Finding the pressure at which CaF2 (fluorite) reaches a given band gap

At what pressure does the band gap of CaF2 (fluorite) reach 7.48 eV, within 0.04 eV? To be settled by PBEsol calculations in VASP. Calculations are limited to the settings 0, 4, 8 and 16 GPa.

Began at 0 GPa and got 7.20 eV.

A value below the target at the end of the range leaves only one direction open. The run with 4 GPa comes next and gives 7.45 eV. That meets the target of 7.48 eV within tolerance. No further runs needed.